MgO (rock salt): finding the pressure that gives a target shear modulus

The aim is to find the pressure at which the shear modulus of MgO (rock salt) reaches 131.16 GPa, within 0.50 GPa. Calculations with PBE in VASP 6.6.1 are used to answer this. Runs can be performed at 0, 1.5, 3 and 4.5 GPa, and at no settings in between.

At 1.5 GPa, the first calculation gives a value of 124.11 GPa. The first value lies below the target, but with only one point the direction is unclear. A second run at 4.5 GPa gives 131.06 GPa. This is within the tolerance of the target, so the search ends here.